### How the biaxial strain in the (001) plane is chosen to give CoNiSi4 (C2/m) a wanted volume per atom

At which biaxial strain in the (001) plane does the volume per atom of CoNiSi4 (C2/m) come to 13.222 Å³, within 0.010 Å³? This is found out here by a series of calculations with SevenNet-l3i5, carried out in SevenNet. The choice of settings is limited, since a run can be set up only at 0, +1, +2 and +3 %.

First, the calculation is run at 0 %, giving 12.970 Å³. A value that is too low has been obtained. As stretching a crystal usually gives it more volume, the next run is made at +1 %. This run yields 13.046 Å³. The next setting is found with a straight line through the last two runs, which meets the target at about +3.3 %. At +3 %, the nearest setting available, a value of 13.227 Å³ is obtained. The difference from the target, 13.222 Å³, is now within the tolerance, so the search can be ended.